# Which of the crystals of space group P4/mmm that contain platinum has the required net spin moment per atom

This search goes through 12 crystals of space group P4/mmm that contain platinum one at a time, calculating the net spin moment per atom with PBEsol in FLEUR, until one reaches 1.71 μB within 0.06 μB.

Earlier calculations give the density of states near the Fermi level of each candidate:

```json
[
  {"candidate": "FeNi5Pt2", "DOS within 0.2 eV of the Fermi level (states/eV per atom)": 1.26},
  {"candidate": "CrPt", "DOS within 0.2 eV of the Fermi level (states/eV per atom)": 1.06},
  {"candidate": "MnFe5Co2Pt2", "DOS within 0.2 eV of the Fermi level (states/eV per atom)": 0.90},
  {"candidate": "Fe5Co2Ni2Pt", "DOS within 0.2 eV of the Fermi level (states/eV per atom)": 1.11},
  {"candidate": "Ni6PdPt", "DOS within 0.2 eV of the Fermi level (states/eV per atom)": 1.59},
  {"candidate": "Fe5Co4Pt", "DOS within 0.2 eV of the Fermi level (states/eV per atom)": 0.75},
  {"candidate": "Mn2Ni5Pt", "DOS within 0.2 eV of the Fermi level (states/eV per atom)": 1.04},
  {"candidate": "MnFe3Pt2", "DOS within 0.2 eV of the Fermi level (states/eV per atom)": 0.86},
  {"candidate": "MnFePt6", "DOS within 0.2 eV of the Fermi level (states/eV per atom)": 0.81},
  {"candidate": "CoNi6Pt", "DOS within 0.2 eV of the Fermi level (states/eV per atom)": 1.43},
  {"candidate": "Ni5Pd2Pt", "DOS within 0.2 eV of the Fermi level (states/eV per atom)": 1.60},
  {"candidate": "MnCo3Pt2", "DOS within 0.2 eV of the Fermi level (states/eV per atom)": 1.14}
]
```

The choice is guided by earlier results for crystals of space group P4/mmm that contain platinum: in these, a higher density of states near the Fermi level usually comes with a smaller net spin moment per atom. First up is MnCo3Pt2: its net spin moment per atom comes out at 1.14 μB. The value is too low, so the next candidate, MnFe3Pt2, has a lower density of states near the Fermi level (0.86 states/eV per atom). It yields 2.01 μB. A straight line through the last two results puts the target at a density of states near the Fermi level of about 0.96 states/eV per atom. Of those left, MnFe5Co2Pt2 comes nearest (0.90 states/eV per atom), and it gives 1.70 μB. That identifies the crystal sought, and no further candidates are needed.